Minimum direct gap among crystals of space group Pmmm

Here the target is a minimum direct gap of 1.878 eV, within 0.100 eV. There are 14 crystals of space group Pmmm to choose from. We work through them one at a time with HSE06@PBE in GPAW 26.7.0. Before these calculations, each crystal structure had been relaxed with r2SCAN. We start from the mean atomic mass, which is known for all candidates:

| candidate | mean atomic mass (u) |
|---|---|
| Hf3GeO8 | 61 |
| Ca3SnSe4 | 69 |
| BaZrHfPbO6 | 71 |
| Si2GeSnO8 | 31 |
| HfSiSn2O8 | 48 |
| BaSrHfSnO6 | 62 |
| HfSi2GeO8 | 36 |
| Si3GeO8 | 24 |
| TlPbI2Br | 149 |
| SrCaHfSnO6 | 52 |
| NaLi3H4 | 6 |
| CsPbI2Br | 135 |
| Pb8Se5S3 | 134 |
| Zr3GeO8 | 40 |

Among crystals of space group Pmmm, a higher mean atomic mass mostly goes with a smaller minimum direct gap. We use this to choose the next candidate.

First up is SrCaHfSnO6, with a result of 5.427 eV.

This is above the target. Next comes TlPbI2Br, whose mean atomic mass is higher: 149 u. It gives 1.950 eV.

That matches 1.878 eV. The search ends after two runs.